At which pressure does the Fermi velocity of CoNiTe2 (P-3m1) reach 3.327 ×10⁵ m/s, within 0.020 ×10⁵ m/s? Calculations with PBE in CP2K answer this. Calculations are available only at 0, 5, 10 and 20 GPa.

Starting at 0 GPa, the value is 3.177 ×10⁵ m/s.
Too low at the end of the range: the first run leaves only one side to search. Running 5 GPa next gives 3.338 ×10⁵ m/s.
The search therefore ends, since the result is within the tolerance.
By interpolation, the value 3.327 ×10⁵ m/s itself lies at about 4.66 GPa.